### Determination of the biaxial strain in the (0001) plane at which W2TeSe3 (P3m1) attains a prescribed minimum direct gap

Calculations with PBE0@PBE, performed with GPAW 26.7.0, are used to establish at which biaxial strain in the (0001) plane the minimum direct gap of W2TeSe3 (P3m1) comes to 2.321 eV within 0.010 eV. Relaxation of the crystal structures had been carried out with rev-vdW-DF2 before the present calculations were made. The settings open to calculation are restricted to -0.5, 0, +0.5 and +1 %.

A value of 2.389 eV results from the first run, at 0 %. This exceeds the target, but one run alone does not reveal how the value responds to the setting. A second run at +0.5 % gives 2.318 eV. At +0.5 %, a value of 2.318 eV is obtained, which meets the target. In all, two runs were required. The setting at which exactly 2.321 eV would be reached is estimated by interpolation between the runs as about +0.479 %.